### Finding the share of Ca replaced by Ba that gives CaClF (P4/nmm) a chosen lattice parameter c

I tried to determine the share of Ca replaced by Ba at which CaClF (P4/nmm) reaches a lattice parameter c of 6.9472 Å, allowing a deviation of 0.0200 Å. All runs were done with PBE in GPAW 26.7.0. I could only run the calculations at 0, 25, 50, 75 and 100 %.

I started at 25 % and got 7.0802 Å. With the value too high and only one point so far, I needed a second run to see the trend. At 0 % I got 6.9417 Å. That is close enough to the target of 6.9472 Å, and the search ended after two runs.